Tuning the volume per atom of AlAs (zinc blende) by biaxial strain in the (001) plane

I need the biaxial strain in the (001) plane at which AlAs (zinc blende) has a volume per atom of 23.25 Å³, with a tolerance of 0.02 Å³. To find it I ran MACE-MPA-0 calculations in MACE at several settings. Runs are available only at -2.25, -1.5, -0.75 and 0 %.

At 0 % the result is 23.37 Å³.

Status: the value is too high. From physics, stretching a crystal usually gives it more volume. I therefore ran -1.5 % next, which returned 23.11 Å³.

The straight line through the last two results meets the target at about -0.69 %. At -0.75 %, the closest setting, the result is 23.24 Å³.

This value is acceptable, and I stopped the search.

I list the runs here in the sequence in which I carried them out.

```
strain (%)  volume per atom (Å³)
0                          23.37
-1.5                       23.11
-0.75                      23.24
```